Tuning the transverse speed of sound of Si5Ge3 (Amm2) by share of Ge replaced by Sn

The target is a transverse speed of sound of 3.997 km/s for Si5Ge3 (Amm2), with a tolerance of 0.050 km/s. We vary the share of Ge replaced by Sn and compute each setting with PET-OMat-S in UPET. Runs are possible only at 0, 33.3, 66.7 and 100 %, and the search therefore stays within this set.

At 66.7 %, the first calculation yields 3.287 km/s. The result falls short of the target. We test 0 % to learn which way the value moves and get 3.967 km/s. With 3.967 km/s at 0 %, we reach the target of 3.997 km/s. We stop after two runs.